# Screening crystals of three elements for a target density

Among 13 crystals of three elements, I am looking for one with a density of 5.700 g/cm³, within 0.200 g/cm³. I calculate the density one candidate at a time with PBEsol+D3(BJ) in GPAW. The candidates are listed below with their known values of mean atomic mass.

```
candidate,mean atomic mass (u)
AlInSi (half-Heusler),56.6
HgPbS2 (R-3m),118.0
BaBrF (P4/nmm),78.7
Zn4TeSe3 (P3m1),78.3
Ga2SbAs (Pmn2_1),84.0
LiAlO2 (Cmmm),16.5
Ga8Se5S3 (P3m1),65.6
Al5GaN6 (P31m),24.1
MgH2O2 (P-3m1),11.7
GaInN2 (P4/mmm),53.1
AlHO2 (Pmn2_1),15.0
Li2AuSn (F-43m),82.4
NaAlSi (P4/nmm),26.0
```

Earlier results for crystals of three elements show that those with a higher mean atomic mass mostly have a higher density, and I used this to guide my choice. The first candidate is AlInSi, with a density of 4.539 g/cm³. The value is below the target. I therefore chose BaBrF, with its higher mean atomic mass of 78.7 u, and got 5.492 g/cm³. A straight line through the last two results puts the target at a mean atomic mass of about 83.5 u. Of the remaining candidates, Ga2SbAs comes nearest (84.0 u), and it gives 5.604 g/cm³. The calculation for Ga2SbAs gives 5.604 g/cm³, which meets the target. I needed three runs.